**Searching crystals that contain molybdenum for a target density**

Among 10 crystals that contain molybdenum, you look for a density of 9.641 g/cm³, with a tolerance of 0.300 g/cm³. The calculations run one by one in SIESTA 5.4.2 with revPBE. For each candidate you already know the mean atomic mass, as listed here.

```
candidate,structure,mean atomic mass (u)
Cr4MoN5,P-6m2,37
InMo,CsCl type,105
WMoO6,Fm-3m,47
ZrMoO5,Pm,38
NiMo,P4/mmm,77
VCo4Mo,C2/m,64
MoSb,CsCl type,109
TaMo,Cmmm,138
Ta3Mo2C5,Immm,79
VCoNi3Mo,C2,64
```

Among crystals that contain molybdenum, those with a higher mean atomic mass mostly have a higher density in earlier results, and this guides our choice. First you compute Ta3Mo2C5 and get 11.987 g/cm³. Since the value exceeds the target, WMoO6 comes next, with a lower mean atomic mass of 47 u. It gives 5.519 g/cm³. Since the value falls short of the target, NiMo comes next, with a higher mean atomic mass of 77 u. It gives 9.584 g/cm³. That matches the target of 9.641 g/cm³, and the search ends after three runs.